To find which of 13 crystals of space group Pmm2 reaches a density of states near the Fermi level of 0.202 states/eV per atom (within 0.010 states/eV per atom), I calculated candidates one after the other using LDA in GPAW. Relaxation of the structures was done earlier, with PBE+D3(BJ).

Each candidate's mean atomic mass was known in advance:

| candidate | mean atomic mass (u) |
|---|---|
| AlBSbN | 43 |
| Ga4As2PN | 59 |
| CuSn3O4 | 60 |
| InB3AsN3 | 33 |
| VSnPbC | 97 |
| HfSnPbC | 129 |
| AlAgSeO | 57 |
| MgPbI2O2 | 86 |
| MgGeI2O2 | 64 |
| ZrTiP2Cl2 | 45 |
| AlB3Sb2P2 | 46 |
| Ga2B2PN3 | 29 |
| Al2GaPN4 | 26 |

Among crystals of space group Pmm2, a higher mean atomic mass has mostly gone with a higher density of states near the Fermi level in earlier results. That steered which candidate I picked next. AlB3Sb2P2 came first and gave 0.184 states/eV per atom. To bring the value up, I chose AlAgSeO, with a higher mean atomic mass of 57 u, and it gave 0.127 states/eV per atom. The result for AlAgSeO moved away from the target, against the rule of thumb, so the mean atomic mass is clearly not all that counts. With the result too low, MgGeI2O2 came next because of its higher mean atomic mass (64 u). It gave 0.378 states/eV per atom. A linear estimate from the last two results gives a mean atomic mass of about 59 u. The nearest candidate still left was Ga4As2PN (59 u), which gave 0.199 states/eV per atom. That puts it within the tolerance, so I stopped the search with this crystal.